### RuP2 (Pnnm): the pressure required for a given lattice parameter a

The pressure at which the lattice parameter a of RuP2 (Pnnm) reaches 5.048 Å, within 0.003 Å, was determined by calculations with r2SCAN in the unnamed plane-wave code. The settings at which runs are possible are limited to 0, 4, 8 and 12 GPa.

The search was started at 0 GPa, where 5.116 Å was obtained. So far the value is too high. The next setting, 4 GPa, was picked on the side indicated by the fact that pressure usually shortens the lattice parameters, and it gave 5.092 Å. A linear estimate from the last two runs puts the target at about 11.3 GPa, so the nearest setting available, 12 GPa, was used next. It gave 5.049 Å. With this result the target of 5.048 Å is reached within the tolerance, and the search was ended after three runs.